Goal: a minimum direct gap of 1.47 eV for SnO2 (P4_2/mnm), within 0.03 eV, by tuning the thickness of a film with (100) faces. Calculations: PBEsol in Quantum ESPRESSO 7.5. I can only run the calculations at 4.8, 7.2, 9.5 and 11.9 Å.

First setting tried: 9.5 Å. Result: 1.57 eV. The value is above the target. To find out which way to move, I ran 7.2 Å, which gives 1.74 eV.

Wrong direction. Next is 11.9 Å, on the other side, which gives 1.45 eV. This is within tolerance, so the search ends after three runs.